## Identification of a crystal with a target volume per atom among crystals of space group P3m1

Which of the 12 crystals of space group P3m1 has a volume per atom of 11.3 Å³? A result within 0.7 Å³ is accepted, and the volume per atom is obtained for each candidate separately from r2SCAN calculations in VASP.

Below, each candidate is listed together with its known mean atomic mass.

| candidate | mean atomic mass (u) |
|---|---|
| MgHg2Se2S | 102.6 |
| TiMo3CN3 | 48.7 |
| Al5In3Sb8 | 90.8 |
| LaBiTe2F2 | 106.8 |
| Mg3ZnS4 | 33.3 |
| NbCrSi3C5 | 28.9 |
| Ta2NbMoP4 | 84.3 |
| Zn2HgSeS2 | 79.1 |
| In3SbP2 | 88.0 |
| Al3Ga5N8 | 33.9 |
| CuAuSnSb | 125.2 |
| GaInAsP | 72.6 |

The selection is guided by earlier results for crystals of space group P3m1, in which a higher mean atomic mass mostly accompanies a larger volume per atom.

The search is begun with LaBiTe2F2, for which 27.5 Å³ is obtained.

This is too high, so a crystal with a lower mean atomic mass is taken next: Al3Ga5N8, whose mean atomic mass is 33.9 u. It gives 11.0 Å³.

Since the target of 11.3 Å³ is met within the tolerance, this crystal is taken as the answer.